Search over thickness of a film with (010) faces for a chosen electron affinity in MgSiN2 (Pna2_1)

Search over the thickness of a film with (010) faces for MgSiN2 (Pna2_1), target electron affinity 2.42 eV, tolerance 0.02 eV. Method HSE06@PBE, program GPAW 26.7.0. Before these calculations, each structure was relaxed with PBE. The calculations can be done at 6.5, 9.7, 13 and 16.2 Å and at no other settings.

Run 1, at 9.7 Å, gives 2.25 eV. The value is below the target, and the direction is not yet known. Second run at 13 Å gives 2.17 eV. Wrong direction. Run at 6.5 Å, on the other side, gives 2.43 eV. That meets the target 2.42 eV within tolerance. Search stopped after three runs.